Which of the crystals of space group P4/mmm that contain oxygen has the wanted density

The question is which of 14 crystals of space group P4/mmm that contain oxygen has a density of 5.72 g/cm³, within 0.10 g/cm³. The density is calculated for one candidate at a time, with PET-OMat-S in UPET.

For every candidate, the mean atomic mass is known beforehand. The following table gives it.

```
candidate,mean atomic mass (u)
KHf2BiO6,70
K2NbSbO6,39
SrLaFe2O5,46
SrRuNO2,47
BaEuTi2O6,48
Sm2NiSnO6,57
GaPb2SbO6,70
WMoO6,47
WSeO2,74
MnCuPb2O4,75
ZrHfO4,56
Re2MoO9,51
CaCoO2,33
LaEuTi2O6,48
```

For crystals of space group P4/mmm that contain oxygen, earlier results link mean atomic mass and density. When the mean atomic mass is higher, the density is mostly higher as well. This guides the search.

1. First, WSeO2 is calculated. Its density is 6.56 g/cm³.
2. The result is too high. The search moves to a lower mean atomic mass. The next candidate is GaPb2SbO6, at 70 u. It yields 8.93 g/cm³.
3. GaPb2SbO6 did not bring the value closer to the target. The rule of thumb fails in this case. So the mean atomic mass does not settle everything. We go on with the search. Since the result is too high, the next candidate has a lower mean atomic mass. It is CaCoO2, whose mean atomic mass is 33 u. The calculation gives 4.41 g/cm³.
4. Drawing a straight line through the two latest results gives a mean atomic mass of about 44 u. The nearest candidate left is SrLaFe2O5, with a mean atomic mass of 46 u. Its result is 5.66 g/cm³.

The value meets the target of 5.72 g/cm³. The search ends with this crystal.